## Pressure as a control on the lattice parameter a of NbPb2BiO6 (P4/mmm)

We ask at which pressure the lattice parameter a of NbPb2BiO6 (P4/mmm) reaches 4.265 Å, within 0.003 Å, and answer this with MACE-MPA-0 calculations in MACE. No settings other than 0, 2, 4 and 6 GPa were considered in the runs.

The first run, at 0 GPa, gives 4.288 Å. The current value is too high, and the physics offers a clear guide here: pressure usually shortens the lattice parameters. Following this, the search turns to 2 GPa, where the value is 4.264 Å. With the result now inside the tolerance, the search ends. It required two runs in all.